The question addressed here was at which share of Co replaced by Ni the density of states near the Fermi level of CoCu2Ag (P3m1) would equal 0.565 states/eV per atom to within 0.009 states/eV per atom. It was answered with r2SCAN calculations in the unnamed code. The grid of settings comprised 0, 25, 50, 75 and 100 % only.

At 25 %, the initial calculation yielded 0.470 states/eV per atom. As the first result lay below the target and its dependence on the setting was not yet known, the next run was made at 50 %. This gave 0.511 states/eV per atom.

A linear estimate from the last two runs placed the target near 83 %, so the next run was made at 75 %, the closest available setting. It gave 0.563 states/eV per atom. With this result inside the tolerance, the search ended.